## Finding a wanted minimum direct gap among crystals of four elements

Which of 16 crystals of four elements reaches a minimum direct gap of 1.16 eV, within 0.10 eV? r2SCAN calculations in VASP test one candidate at a time.

Earlier calculations give the formation energy of each candidate:

\begin{tabular}{lr}
\hline
candidate & formation energy (eV/atom) \\
\hline
Cs2AgBiCl6 (Fm-3m) & -1.57 \\
Sr2ZrHfO6 (P4/mmm) & -3.66 \\
ScTaPb2O6 (Pmm2) & -2.61 \\
Y2TaNbO8 (C2) & -3.56 \\
Sn2Sb2Te3S2 (Cm) & -0.18 \\
YCu3Bi2O6 (C2/m) & -1.50 \\
Cs2PtBr3F3 (Fmm2) & -1.82 \\
Ga2B3AsN4 (Imm2) & -0.35 \\
Al3SbAsP (Cm) & -0.49 \\
ZrTi2GeO8 (I-42m) & -3.05 \\
Sc3Al3Ga2P8 (Cmm2) & -0.78 \\
Ba2Sr2P2O (I4/mmm) & -1.81 \\
Sr3Zr2HfO9 (P4/mmm) & -3.64 \\
BaSrHgP2 (Cmc2\_1) & -1.02 \\
Mg2Ge2N3Cl3 (R3) & -0.79 \\
Sr2ZrSnO6 (P4/mmm) & -3.05 \\
\hline
\end{tabular}

Since a higher formation energy has mostly meant a smaller minimum direct gap for crystals of four elements in earlier results, the next candidate is picked by its formation energy. The first candidate, ScTaPb2O6, gives 3.25 eV. To come down, the next choice is Mg2Ge2N3Cl3, whose formation energy of -0.79 eV/atom is higher. It gives 2.23 eV. This is too high. The next candidate should have a higher formation energy. Sn2Sb2Te3S2, at -0.18 eV/atom, gives 0.39 eV. From the last two results, a straight line points to a formation energy near -0.44 eV/atom. Al3SbAsP is nearest among those left, with -0.49 eV/atom, and gives 1.16 eV. This is the crystal that was wanted, and the search ends.